My question here is simple: what pressure brings the density of Si7Ge (Pmm2) to 2.832 g/cm³, give or take 0.005 g/cm³? To find out, I ran Tersoff calculations in LAMMPS. I could only run the calculations at 0, 1, 2, 3 and 4 GPa, so the answer has to come from those settings.

At 0 GPa, the result is 2.748 g/cm³. So far the value was too low. It is well established that pressure raises the density, so the next setting to try was 1 GPa, and it gave 2.777 g/cm³. By a straight line through the last two points, the target should lie around 2.9 GPa. At 3 GPa, the nearest setting, the result is 2.831 g/cm³. Since this is within the tolerance, there was no need for another run.